Which crystal, of 11 crystals that contain indium, reaches a mean nearest-neighbour distance of 2.451 Å, within 0.030 Å? Candidates are calculated singly with PBE in VASP. The table lists the known mean atomic mass for each candidate.

| candidate | structure | mean atomic mass (u) |
|---|---|---|
| Y3InN4 | Cmmm | 54.7 |
| Zr2InTe3 | P-3m1 | 113.3 |
| InB7As3P5 | Cm | 35.6 |
| ScInNi2 | Heusler | 69.3 |
| GaIn3N4 | R3m | 58.8 |
| Al2InAs2P | Imm2 | 58.3 |
| Al3In3Sb2AsP3 | Pmm2 | 69.7 |
| InCuSe2 | I-42d | 84.1 |
| YSc6InN8 | Cmmm | 36.6 |
| In2Ni3 | R-3m | 81.1 |
| InCu7O4 | C2/m | 52.0 |

For crystals that contain indium, earlier results link a higher mean atomic mass to a larger mean nearest-neighbour distance in most cases, which helps pick the next candidate. The first candidate is Y3InN4, with a mean nearest-neighbour distance of 2.407 Å. Too low. Next comes Al2InAs2P, with a higher mean atomic mass of 58.3 u. Result: 2.446 Å. The result lies within the tolerance, so this is the crystal being sought.